# Selecting from crystals that contain magnesium by density

Which of 9 crystals that contain magnesium has a density of 3.90 g/cm³, within 0.08 g/cm³? The density is calculated with PBEsol in Quantum ESPRESSO, one candidate at a time. The mean atomic mass of every candidate is known beforehand:

| candidate | structure | mean atomic mass (u) |
|---|---|---|
| MgSiS3 | R-3 | 29.7 |
| Mg2SiGeN4 | I-4 | 25.7 |
| Mg3ZnCd2Te6 | Cm | 94.1 |
| LiMg | CsCl type | 15.6 |
| Mg2ScNbO6 | P4/mmm | 28.2 |
| Li2MgZnAs2 | P-4m2 | 42.2 |
| Mg2HfGeSe6 | R3 | 77.4 |
| MgZr | WC type | 57.8 |
| Mg2TiGeO6 | R3 | 26.5 |

In crystals that contain magnesium, as earlier results show, the density mostly rises with the mean atomic mass: a higher mean atomic mass goes with a higher density. This guides the search.

For a start, Mg2ScNbO6 is taken. Its density is 3.79 g/cm³.

Too low. The search moves to a higher mean atomic mass and takes MgSiS3 (29.7 u). Its result is 2.80 g/cm³.

The result for MgSiS3 moved away from the target, against the rule of thumb. So the mean atomic mass is not all that counts. The search goes on. Since the value is too low, MgZr is chosen next for its higher mean atomic mass, 57.8 u. It gives 4.44 g/cm³.

A straight line through the last two results puts the target at a mean atomic mass of about 48.5 u. Of the remaining candidates, Li2MgZnAs2 comes nearest, with 42.2 u, and gives 3.86 g/cm³.

This crystal meets the target, which ends the search after four runs.